**Finding the biaxial strain in the (010) plane that gives Si2GeSnO8 (Pm) a target mean nearest-neighbour distance**

Problem: find the biaxial strain in the (010) plane for which the mean nearest-neighbour distance of Si2GeSnO8 (Pm) is 1.8674 Å, within 0.0020 Å. Method: calculations with PBE, carried out in VASP. Keep in mind that the crystal can be computed at -2, -1, 0, +1 and +2 % only.

The first run, at 0 %, gives 1.8506 Å. It is known that stretching a crystal usually moves its atoms apart. Since the value so far is too low, this points the search toward +1 %, and that setting gives 1.8631 Å. Since the last step helped but fell short, the next run goes further, to +2 %, and gives 1.8722 Å. The settings +1 % and +2 % are neighbours, and the target of 1.8674 Å lies between their results, but neither result is within the tolerance. The closer of the two is +1 %, with 1.8631 Å. A straight line between the two results reaches the target at about +1.5 %.